### A hunt through crystals that contain zinc for a given band gap

Which of 10 crystals that contain zinc has a band gap of 0.83 eV, within 0.03 eV? We calculate the band gap for one candidate at a time, with rev-vdW-DF2 in CP2K 2026.2.

Earlier calculations give the mean nearest-neighbour distance of each candidate. The table lists them.

\begin{tabular}{lrr}
\hline
candidate & structure & mean nearest-neighbour distance (Å) \\
\hline
K4ZnP2 & R-3m & 2.8386 \\
ZnS & NiAs type & 2.5592 \\
Zn2AlAgTe4 & I-42m & 2.6792 \\
Zr2ZnPd & Heusler & 2.8961 \\
ScZn & CsCl type & 2.8862 \\
ZnCd4HgS6 & Pm & 2.4947 \\
ZnPb2Te3 & I-4m2 & 2.9399 \\
RbZn4As3 & P4/mmm & 2.6897 \\
ZnS & wurtzite & 2.3514 \\
ZnCdTe2 & P-4m2 & 2.7352 \\
\hline
\end{tabular}

Earlier results give a useful hint, at least for crystals that contain zinc. The mean nearest-neighbour distances and band gaps mostly move in opposite directions. So a candidate with a larger mean nearest-neighbour distance likely has a smaller band gap. First up is Zr2ZnPd, with a band gap of 0.00 eV. Too low. Zn2AlAgTe4 has a smaller mean nearest-neighbour distance, namely 2.6792 Å, so it comes next. It gives 0.85 eV. This is the crystal the search was looking for.